## Finding the shear strain between [001] and [010] that sets the band gap of HfPtSe2S2 (P2/m)

Which shear strain between [001] and [010] gives HfPtSe2S2 (P2/m) a band gap of 0.396 eV, within 0.004 eV? Runs with PBE+D3(BJ) in GPAW are used to find it. Runs are available only at 0, +1.12, +2.25 and +3.38 %.

The first setting is 0 %. It gives 0.446 eV. The starting setting was the most extreme one available. Its value exceeded the target. Settings on the far side do not exist, so the search moved the other way. With +2.25 %, the value is 0.397 eV. No further runs are needed. The tolerance is met.